### Target Fermi velocity for FeNi2Pt (P-6m2): scan of strain along [1-100] under uniaxial stress

Which strain along [1-100] under uniaxial stress gives FeNi2Pt (P-6m2) a Fermi velocity of 3.00 ×10⁵ m/s within 0.01 ×10⁵ m/s? Runs with PBE in SIESTA answer this. The available settings are limited to -2.4, -1.2, 0, +1.2 and +2.4 %.

At 0 % the value is 2.94 ×10⁵ m/s. Too low. One run does not show which way to go, so a second run at +2.4 %: 2.80 ×10⁵ m/s. The last two runs, joined by a straight line, put the target near -1.0 %. At -1.2 %, the closest setting available: 3.00 ×10⁵ m/s. That matches 3.00 ×10⁵ m/s within tolerance, and the search stops here, after three runs.